Target: a Fermi velocity of 6.07 ×10⁵ m/s, within 0.30 ×10⁵ m/s, among 15 crystals that contain sulfur. Method: LDA in VASP, one candidate per run.

The table gives the known mean atomic mass of all candidates.

| candidate | structure | mean atomic mass (u) |
|---|---|---|
| YS | rock salt | 60.5 |
| NbSeS | R3m | 68.0 |
| NbS2 | CdI2 type | 52.3 |
| LaS | NiAs type | 85.5 |
| NaTiSeS | Pmm2 | 45.5 |
| TiS | NiAs type | 40.0 |
| TaS | NiAs type | 106.5 |
| CdS | WC type | 72.2 |
| ZnSnSeS | P4/mmm | 73.8 |
| Ru2AsS | Pmm2 | 77.3 |
| In2GeS | R3m | 83.6 |
| TiS | WC type | 40.0 |
| KTiSeS | Pmm2 | 49.5 |
| ReSeS | R3m | 99.1 |
| BePbTeS | R3m | 94.0 |

A guide for the search comes from earlier results for crystals that contain sulfur. Within this group, a higher mean atomic mass mostly goes with a higher Fermi velocity. Candidate 1 is CdS, giving 4.42 ×10⁵ m/s. Since the value is too low, the next crystal should have a higher mean atomic mass. The choice is LaS, at 85.5 u, and it yields 3.81 ×10⁵ m/s. With LaS the value moved away from the target, contrary to the rule of thumb. The mean atomic mass evidently does not decide everything, and the search goes on. Since the value is too low, the next crystal should have a higher mean atomic mass. The choice is ReSeS, at 99.1 u, and it yields 3.68 ×10⁵ m/s. The result for ReSeS moved away from the target, against the rule of thumb, so the mean atomic mass is not all that counts. The search continues. Because the last result falls short of the target, TaS is taken next for its higher mean atomic mass of 106.5 u. Its result is 6.25 ×10⁵ m/s. That is within the tolerance, so this is the crystal the search was meant to find.